The question here is at which biaxial strain in the (0001) plane the volume per atom of MgZn3O4 (P3m1) reaches 11.870 Å³, within 0.020 Å³. We answer it with SevenNet-0 calculations in SevenNet. The available settings are limited to -3.6, -2.4, -1.2 and 0 %.

We start at 0 % and get 12.362 Å³. Our current value is too high, and stretching a crystal usually gives it more volume. The search therefore moves to −2.4 %, which gives 12.037 Å³.

From a straight line through the previous two runs, the estimate is about −3.6 %. The next run is at −3.6 %, as near to it as we can get, giving 11.865 Å³. This lies within the tolerance around the target of 11.870 Å³, and the search stops after three runs.

For reference, here are all of these runs again, in the order they were carried out.

| strain (%) | volume per atom (Å³) |
|---|---|
| 0 | 12.362 |
| −2.4 | 12.037 |
| −3.6 | 11.865 |